We're looking among 14 films that contain germanium for one with a minimum direct gap of 0.9 eV, give or take 0.1 eV. Each candidate is calculated with PBEsol in the unnamed code, one after the other. Each candidate's mean nearest-neighbour distance is already known from earlier calculations, and the table shows them.

| candidate | crystal structure | film | mean nearest-neighbour distance (Å) |
|---|---|---|---|
| Ti2GeSnO8(001) | Immm | 9.8 Å | 1.889 |
| GeSnTeSe(11-20) | R3m | 8.4 Å | 2.679 |
| MgGeN2(11-20) | P3m1 | 9.6 Å | 1.856 |
| Ge2SnO6(001) | C2/c | 5.3 Å | 1.787 |
| Ag2GeTeS2(010) | Imm2 | 11.9 Å | 2.358 |
| In2Ge2O7(110) | C2/m | 15.7 Å | 1.827 |
| TiGeO4(010) | Cmmm | 6.4 Å | 1.841 |
| Ge3Se2O4(101) | – | 7 Å, Se at the surface | 1.976 |
| GeSn3C2(11-20) | P3m1 | 3.7 Å | 2.168 |
| GePbSe2(110) | – | 9 Å, Ge at the surface | 2.733 |
| GeN2(001) | Pa-3 | 9.4 Å | 1.614 |
| GeSnTe2(11-20) | R3m | 4.3 Å | 2.832 |
| LiGeBO4(100) | I-4 | 9.0 Å | 1.568 |
| Mg2Ge(110) | antifluorite | 13.5 Å | 2.726 |

Among films that contain germanium, a larger mean nearest-neighbour distance has mostly gone with a smaller minimum direct gap in earlier results, so we can use the mean nearest-neighbour distance as a guide.

So we try LiGeBO4(100) first, and the minimum direct gap is 3.5 eV.

Since that's too high, we look for a larger mean nearest-neighbour distance. For GeSnTe2(11-20) the mean nearest-neighbour distance is 2.832 Å, and the result is 0.6 eV.

Fitting a straight line through the last two results gives a mean nearest-neighbour distance near 2.701 Å. We pick GeSnTeSe(11-20), at 2.679 Å, the nearest one left, and get 0.7 eV.

If we draw a straight line through the last two points, the target sits at a mean nearest-neighbour distance near 2.373 Å. The closest remaining candidate is Ag2GeTeS2(010), at 2.358 Å, which gives 0.2 eV.

The rule of thumb doesn't hold for Ag2GeTeS2(010): the result got further from the target, so other things matter besides the mean nearest-neighbour distance. Since that's too low, we look for a smaller mean nearest-neighbour distance. For Ge3Se2O4(101) the mean nearest-neighbour distance is 1.976 Å, and the result is 0.9 eV.

This is close enough to the target of 0.9 eV, so the search can stop with this crystal.